Which of the crystals that contain silicon has the wanted formation energy

Among 12 crystals that contain silicon, I looked for one with a formation energy of -0.511 eV/atom, give or take 0.090 eV/atom. Each candidate was calculated separately with r2SCAN in VASP 6.6.1.

For each candidate, the mean nearest-neighbour distance is already available from earlier calculations:

| candidate | mean nearest-neighbour distance (Å) |
|---|---|
| Pd2Pt2SiGe3 (I4mm) | 2.492 |
| Ca2Ag3AuSi2S8 (P2) | 2.310 |
| Mo2SiGe (Cmmm) | 2.528 |
| Ni6Ir2Si3Ge (Pm) | 2.317 |
| SiGeSn2O8 (Cmm2) | 1.870 |
| SiSn2Pb (R3m) | 2.687 |
| SiGe7 (Pmm2) | 2.431 |
| LiSiBSe4 (I-4) | 2.174 |
| NiSi (Pmmn) | 2.333 |
| V2Si2O7 (Fd-3m) | 1.819 |
| HfNb2NiSi4 (Pm) | 2.423 |
| Si2BP (I-42d) | 2.083 |

What helps here is that, in earlier results for crystals that contain silicon, a larger mean nearest-neighbour distance has mostly come with a higher formation energy. So the mean nearest-neighbour distance can guide which one to check.

The first calculation is for V2Si2O7. It gives -2.807 eV/atom. Too low. Moving to a larger mean nearest-neighbour distance, the next candidate is Pd2Pt2SiGe3 (2.492 Å), which gives -0.398 eV/atom. A straight-line fit to the last two points suggests a mean nearest-neighbour distance of about 2.460 Å. That makes SiGe7 (2.431 Å) the best remaining pick, and it comes out at 0.004 eV/atom. SiGe7 went in the opposite direction to what the mean nearest-neighbour distance suggested, so the mean nearest-neighbour distance is only a rough guide. Since the result is above the target, I picked a crystal with a smaller mean nearest-neighbour distance, Ca2Ag3AuSi2S8 with 2.310 Å, and got -0.941 eV/atom. Going by a straight line through the last two results, the target sits at roughly 2.365 Å in mean nearest-neighbour distance. Next is NiSi (2.333 Å), the closest match left, at -0.417 eV/atom. That's above the target. Next is Ni6Ir2Si3Ge, whose mean nearest-neighbour distance is smaller at 2.317 Å, and it gives -0.473 eV/atom. It's within the tolerance, so this is the one. Total: six runs.